The biaxial strain in the (001) plane at which the in-plane stress of Sc3Al3Ga2P8 (Cmm2) reaches −1.65 GPa, within 0.10 GPa, is sought by calculations with PET-MAD-S 1.6 in UPET. No settings other than -1.6, -0.8, +0.8 and +1.6 % were considered in the runs.

The search is started at −0.8 %, which gives −0.79 GPa.

So far the value is too high. −1.6 % is tried next, since more stretching needs more tensile stress. It gives −1.60 GPa. With this, the tolerance is satisfied. In total, two runs were made.